The question is which of 14 crystals that contain gallium has a minimum direct gap of 1.1 eV, within 0.1 eV. I answer it by calculating the candidates one after another with rev-vdW-DF2 in VASP 6.6.1. I did not relax the structures in this step. They come from an earlier relaxation with PBE+D3(BJ). The candidates are listed below with their known values of mean atomic mass.

| candidate | structure | mean atomic mass (u) |
|---|---|---|
| Ga5InTe6 | Cm | 102.4 |
| Ga4TeSeS2 | P3m1 | 68.7 |
| Ga3InS4 | P3m1 | 56.5 |
| TaGaAs2Br2 | Pm | 93.4 |
| Ga2In2Se3S | P3m1 | 79.8 |
| GaS | P6_3/mmc | 50.9 |
| GaS | P6_3mc | 50.9 |
| GaInS2 | P-3m1 | 62.2 |
| GaS | R-3m | 50.9 |
| GaInSe2 | R3m | 85.6 |
| GaSe | P6_3mc | 74.3 |
| Ga2TeSe | P-3m1 | 86.5 |
| Ga3Se2S | Cm | 66.5 |
| Ga3InSe4 | P3m1 | 80.0 |

For crystals that contain gallium, the minimum direct gap is mostly smaller where the mean atomic mass is higher, according to earlier results. This guided my choice.

First I calculated GaInS2, and the minimum direct gap is 0.9 eV.

The value is below the target. I therefore chose Ga3InS4, with its lower mean atomic mass of 56.5 u, and got 1.1 eV.

This crystal meets the target of 1.1 eV, and I stopped the search here.